The aim is a uniaxial stress of 1.53 GPa for SiGeO4 (P2_1/c), within 0.30 GPa, and the setting to vary is the strain along [100] under uniaxial stress. Each run is a PBE calculation in VASP. The runs I have available cover -1, -0.5, +0.5 and +1 % and nothing in between.

Starting at -1 %, I find -3.09 GPa. The current result is too low. I use the fact that more stretching needs more tensile stress, so -0.5 % is the natural next step. It gives -1.54 GPa. The linear estimate from the last two runs is about +0.49 %. The nearest setting I can use is +0.5 %, and there I obtain 1.53 GPa. This is close enough to the target of 1.53 GPa, and the search ends after three runs.